Ge2Sb2Te5 (Cm): share of Sb replaced by Bi needed for a given lattice parameter a

Looking for the share of Sb replaced by Bi that gives Ge2Sb2Te5 (Cm) a lattice parameter a of 13.67 Å (within 0.01 Å). Using PET-OMat-S in UPET. The available settings are 0, 25, 50, 75 and 100 %. Nothing in between can be run.

Started at 25 %. Result: 13.72 Å. Too high. Probe at 0 % to find the direction. It gives 13.66 Å. This is within the tolerance of the target. The search ends.